Using rSCAN in VASP, candidates among 8 crystals of space group Pm are calculated one by one until one has an effective hole mass within 0.01 mₑ of 0.07 mₑ. All structures come from an earlier relaxation with r2SCAN, a different method. Known minimum direct gaps of the candidates, from earlier calculations, are listed below.

```
candidate     minimum direct gap (eV)
Zn5HgS6                         1.774
Zn5HgTe6                        1.165
In8As5P3                        0.341
Mg3Zn2Cd3Te8                    1.597
Al2Ga2SbP3                      0.895
Mg3Zn2Cd3Se8                    1.749
Zn5HgSe6                        1.103
Mg3Zn2Cd3S8                     2.398
```

Since earlier results for crystals of space group Pm mostly pair a larger minimum direct gap with a larger effective hole mass, this trend directs the search. First comes Mg3Zn2Cd3Te8. Its effective hole mass is 0.34 mₑ. Too high. Next is In8As5P3, chosen for its smaller minimum direct gap of 0.341 eV, and it gives 0.07 mₑ. This is the crystal that was looked for, so the search ends here.